# Finding a target maximum atomic spin moment among films that contain iron

Among 12 films that contain iron, we look for one whose maximum atomic spin moment equals 2.694 μB, within 0.050 μB, calculating one candidate after another with BLYP in SIESTA 5.4.2. Before these calculations, we relax all crystal structures with PBEsol. From earlier calculations, the density of states near the Fermi level of every candidate is already known:

```
candidate       crystal structure    film  DOS within 0.2 eV of the Fermi level (states/eV per atom)
FeNiPd(010)                  Imm2   3.5 Å                                                       1.24
FeCoNi(100)                  I4mm   6.1 Å                                                       0.99
MnFe6(100)                   C2/m   8.7 Å                                                       1.11
MnFe3NiPt(110)               P4mm   3.6 Å                                                       1.13
FeCoPt2(110)                 Pmmm   8.7 Å                                                       0.97
AlFe2Co(110)               P4/mmm   3.9 Å                                                       0.92
V2MnFe(110)                P4/mmm   8.0 Å                                                       0.88
FeNi2Pt(110)                 Imma   4.2 Å                                                       1.06
Fe3Si(110)                  Fm-3m   5.9 Å                                                       0.90
Fe5Co(010)                   Cmmm  17.9 Å                                                       0.73
TiFeSb(110)          half-Heusler  10.4 Å                                                       0.97
FePd(110)                  P4/mmm   7.6 Å                                                       0.96
```

Among films that contain iron, a higher density of states near the Fermi level mostly goes with a larger maximum atomic spin moment, according to earlier results. The search uses this to choose among the candidates.

The first candidate is MnFe3NiPt(110), with a maximum atomic spin moment of 3.724 μB.

Since the value is too high, the next choice is AlFe2Co(110), with a lower density of states near the Fermi level of 0.92 states/eV per atom. The calculation returns 2.432 μB.

The last two results suggest, by a linear estimate, a density of states near the Fermi level of about 0.96 states/eV per atom, so the next candidate is FePd(110) (0.96 states/eV per atom). Its result is 3.149 μB.

Based on the completed runs and the rule that guides the search, the wanted crystal should show density of states near the Fermi level between 0.92 states/eV per atom and 0.96 states/eV per atom. None of the untried candidates lies in that window, so the search closes here. The nearest value belongs to AlFe2Co(110), which gives 2.432 μB.